I wanted to know at which biaxial strain in the (0001) plane the strain normal to the plane of AlB2PN2 (P3m1) reaches -0.523 %, within 0.050 %. I answered this with calculations using LDA in Quantum ESPRESSO. Calculations are possible at -1.5, -0.75, +0.75 and +1.5 % only, and at no other setting.

I started at +0.75 %, which gives -0.221 %.

So far the value is too high. Since a crystal that is stretched in a plane usually gets thinner across it, I moved to +1.5 %, which gives -0.517 %.

I accepted this value, since it lies within the tolerance, and made no further runs.